# How the volume per atom sets the pressure of Pd (Pm-3m)

The task: find the volume per atom at which Pd (Pm-3m) has a pressure of -5 GPa, give or take 2 GPa. Calculations with LDA, run in VASP 6.6.1, will answer it. In this tutorial, the only settings we can run are 15.721, 16.37, 17.031 and 21.412 Å³.

At 15.721 Å³, the first run comes out at 8 GPa. So far the value is too high. Since a smaller volume means a higher pressure, the next setting should lie on the side this points to, so we try 16.37 Å³. It gives 0 GPa. From the last two runs, a linear estimate puts the target at roughly 16.78 Å³. We take 17.031 Å³, the nearest available setting, and obtain -6 GPa. That is within the tolerance of the target, so the search is finished.